Which of the crystals of four elements has the target formation energy?

Using r2SCAN in VASP, we go through 16 crystals of four elements one by one, looking for a formation energy of -2.648 eV/atom within 0.080 eV/atom.

The table below lists the mean nearest-neighbour distance for each candidate, taken from earlier calculations.

<table>
<tr><th>candidate</th><th>structure</th><th>mean nearest-neighbour distance (Å)</th></tr>
<tr><td>Al2In4Sb5N</td><td>P3m1</td><td>2.611</td></tr>
<tr><td>AlIn5WO12</td><td>P1</td><td>1.973</td></tr>
<tr><td>Al2GaInO6</td><td>R3</td><td>1.920</td></tr>
<tr><td>CuGeAsS</td><td>R3m</td><td>2.282</td></tr>
<tr><td>AlIn4SbAs4</td><td>Cm</td><td>2.589</td></tr>
<tr><td>ZnCu2GeTe4</td><td>I-42m</td><td>2.580</td></tr>
<tr><td>Ti2WMoSi4</td><td>Pmm2</td><td>2.570</td></tr>
<tr><td>Zr2Ti2C3N</td><td>R-3m</td><td>2.226</td></tr>
<tr><td>CuBiSeO</td><td>P4/nmm</td><td>2.415</td></tr>
<tr><td>MgBeHg2Te4</td><td>P3m1</td><td>2.687</td></tr>
<tr><td>TiAlBi2O6</td><td>R3</td><td>1.993</td></tr>
<tr><td>NaBiTeSe</td><td>P3m1</td><td>2.878</td></tr>
<tr><td>Al4CoPtRu2</td><td>Cmmm</td><td>2.543</td></tr>
<tr><td>Cd8TeSe3S4</td><td>P3m1</td><td>2.596</td></tr>
<tr><td>TaNb2CoRu8</td><td>Cm</td><td>2.697</td></tr>
<tr><td>Ti4Co4NiRu</td><td>P4/mmm</td><td>2.516</td></tr>
</table>

Among crystals of four elements, a larger mean nearest-neighbour distance has mostly gone with a higher formation energy in earlier results. We use that to guide the choice.

1. Our first calculation is for Ti4Co4NiRu and gives -0.302 eV/atom.
2. The value lies above the target, and Al2GaInO6, whose mean nearest-neighbour distance of 1.920 Å is smaller, is tried next. The result is -2.620 eV/atom.

This crystal meets the requirement, which finishes the search after two runs.